The task is to find, among 12 crystals of space group Pm-3m, one with a Debye temperature of 230 K within 10 K. Candidates are calculated one by one with PBEsol in Quantum ESPRESSO. Earlier calculations give the mean nearest-neighbour distance of each candidate:

| candidate | mean nearest-neighbour distance (Å) |
|---|---|
| K3NaF4 | 2.5895 |
| Sr4Te3S | 3.2368 |
| K3AuO | 2.8035 |
| Na8Se3S | 2.8783 |
| Na8SeS3 | 2.8396 |
| Sc4SbP3 | 2.7025 |
| Na4ClF3 | 2.4954 |
| Hf4CN3 | 2.2627 |
| BaPb3Te4 | 3.2922 |
| Ca3PF3 | 2.6143 |
| Cs3NaCl4 | 3.3583 |
| Sc3InO | 2.3778 |

The search is guided by a trend seen in earlier results for crystals of space group Pm-3m: where the mean nearest-neighbour distance is larger, the Debye temperature is mostly lower.

For the first candidate, K3NaF4, the Debye temperature comes out as 355 K. This is too high, so the next candidate has a larger mean nearest-neighbour distance: Na8Se3S, at 2.8783 Å. It gives 285 K. Too high, so the search moves to a larger mean nearest-neighbour distance. The choice is Sr4Te3S, with 3.2368 Å, which gives 231 K. This crystal meets the target of 230 K within the tolerance and is the one that was looked for.